For Al5GaAs6 (Pmm2), the share of As replaced by P giving a lattice parameter a of 3.8998 Å, within 0.0080 Å, is located through PET-OMat-S calculations in UPET. Permitted settings for the runs are 0, 16.7, 50, 83.3 and 100 %. Intermediate values are not available.

A first calculation at 50 % yields 3.9737 Å. The value is above target. To find the direction, the next run is at 0 %: 4.0574 Å.

A linear estimate from the last two runs puts the target at about 94 %. The run at 100 %, the closest setting, gives 3.8953 Å. The result lies within the tolerance, and no further runs are needed.